To determine at which biaxial strain in the (0001) plane the electronic permittivity of WMoS4 (P-6m2) comes to 12.349 (within 0.020), we performed a series of PBE+D3(BJ) calculations with the unnamed code. Runs can be carried out only at 0, +0.75, +1.5 and +2.25 %, with no intermediate settings.

The search starts at 0 % with a result of 12.191. With the first run placed at one end of the range of settings and its result too low, all remaining candidates lie on a single side. Among them, +1.5 % comes next, and it gives 12.402. Since the target falls between the values at 0 % and +1.5 %, we chose +0.75 %, which lies in between, and obtained 12.283. Although the target of 12.349 falls between the results for +0.75 % and +1.5 %, which are neighbours among the available settings, neither lies within the tolerance. We therefore report +1.5 % as the closest setting, with 12.402. A straight line through the two results crosses the target at about +1.17 %.